The aim was to find which of 9 films with (11-20) faces has a maximum atomic spin moment of 1.4 μB to within 0.1 μB. Candidates were calculated one after another with GPAW at the PBEsol level.

The following table lists the candidates together with their mean nearest-neighbour distance, taken from earlier calculations.

```
candidate	crystal structure	film	mean nearest-neighbour distance (Å)
Mg5Zn3Cu2O10(11-20)	–	8 Å, Cu at the surface	1.91
Ta6Cr4C5(11-20)	–	8 Å, Cr at the surface	2.04
CrCdTeS(11-20)	P3m1	3.8 Å	2.53
CoCu(11-20)	R-3m	7.4 Å	2.38
CoCu2(11-20)	CdI2 type	3.7 Å	2.38
CoNi(11-20)	R-3m	4.9 Å	2.37
Mn2Co2SiGe(11-20)	P-6m2	4.0 Å	2.43
CoRh(11-20)	R-3m	9.1 Å	2.48
MnCdTe2(11-20)	P-3m1	4.1 Å	2.83
```

The choice of the next candidate was based on earlier results for films with (11-20) faces, according to which a larger mean nearest-neighbour distance is mostly accompanied by a larger maximum atomic spin moment. The search was started with MnCdTe2(11-20), giving 4.1 μB. Since the value exceeded the target, Mg5Zn3Cu2O10(11-20), with a smaller mean nearest-neighbour distance of 1.91 Å, was calculated next, yielding 0.5 μB. A straight line through the last two results put the target at a mean nearest-neighbour distance of about 2.14 Å. Of the candidates left, Ta6Cr4C5(11-20) came nearest, at 2.04 Å, and gave 1.5 μB. With this value, the crystal sought was found, and no further candidates were examined.